Li2Se (antifluorite): setting the density by pressure

Search log for Li2Se (antifluorite): which pressure gives a density of 2.937 g/cm³, with a tolerance of 0.020 g/cm³? Each point is a PBEsol calculation in VASP 6.6.1. Runs can be done at 0, 1.5, 3 and 6 GPa only.

Starting point 6 GPa yields 3.343 g/cm³.

Current result is too high, and pressure raises the density. That points to 1.5 GPa, which comes out at 3.050 g/cm³.

Fitting a straight line to the last pair of runs points to about -0.2 GPa. At 0 GPa, the nearest setting on offer, the result is 2.933 g/cm³.

That is within tolerance, so the search stops here.